### How the mean nearest-neighbour distance of V2H (I4_1/amd) depends on biaxial strain in the (001) plane: status of the search

The aim of this search is the biaxial strain in the (001) plane that brings the mean nearest-neighbour distance of V2H (I4_1/amd) to 1.807 Å within 0.002 Å. All runs use r2SCAN in VASP. I have set up calculations at -3, -2, -1 and 0 % only. Settings between these values are not possible.

At -1 % I get 1.800 Å. This is too low. One run does not tell me which direction to go, so I made a second run at -2 %, which gives 1.811 Å. No setting meets the tolerance. The target of 1.807 Å lies between the results for -2 % and -1 %, which are neighbours among the available settings, but neither result is close enough. The closer of the two is -2 %, at 1.811 Å. A straight line between the two results reaches the target at about -1.6 %.